Exercise: at which strain along [0001] under uniaxial stress does the uniaxial stress of TiSiC2 (R3m) reach -5.05 GPa, within 0.50 GPa? Calculations with PBEsol in the unnamed plane-wave code answer this. Runs are possible only at -1.6, -0.8, +0.8 and +1.6 %.

Run 1, at +0.8 %, gives 2.61 GPa. The value is too high. We know that more stretching needs more tensile stress, so -1.6 % is the setting to try, and it yields -5.22 GPa. The result meets the target -5.05 GPa within the tolerance, so no further run is needed. Between the runs, an interpolation puts exactly -5.05 GPa at about -1.548 %.